Which of the films that contain arsenic has the wanted electron affinity

This entry searches 15 films that contain arsenic for one with an electron affinity of 4.03 eV, within 0.04 eV. Candidates are calculated one by one with PBE in CP2K. Geometries were not relaxed here. They were taken from a relaxation with PBEsol.

Earlier calculations give the band gap of each candidate:

```
candidate         crystal structure                     film  band gap (eV)
AlGaIn3As5(010)                  Cm                    6.3 Å            0.4
AlGa2AsP2(010)                 Imm2                    7.8 Å            1.1
AlGa4As5(100)                   I-4                   18.0 Å            0.9
Al2SbAs(11-20)                 P3m1                    6.3 Å            0.5
Ga5As3P2(11-20)                 R3m                    5.9 Å            0.3
In6AsP5(010)                     Cm                   12.5 Å            1.0
GaAlAs2(11-20)                  R3m                   16.1 Å            0.9
Ir2SbAsS2(001)                 P2_1                   11.8 Å            0.4
Ga3As2P(100)                   Imm2                    7.9 Å            1.1
InBAs2(11-20)                  P3m1                    7.5 Å            0.5
Al2In3SbAs4(010)                 Cm                    4.3 Å            1.6
InAs(110)                         –  11 Å, As at the surface            0.7
ZnCdAsI(11-20)                  R3m                    4.4 Å            2.5
Ga3Sb2As(11-20)                P3m1                    4.2 Å            1.1
Ga5SbAs4(100)                  Imm2                    8.1 Å            0.9
```

For films that contain arsenic, earlier results indicate that the electron affinity is mostly smaller where the band gap is larger. The search uses this to decide which candidate to try.

The first candidate is Ga3Sb2As(11-20). Its electron affinity is 3.79 eV. Too low. Next is a crystal with a smaller band gap, InAs(110) at 0.7 eV. Result: 4.16 eV. Too high, so the search moves to a larger band gap. AlGa4As5(100) has 0.9 eV and gives 4.00 eV. This is the crystal searched for. The search ends.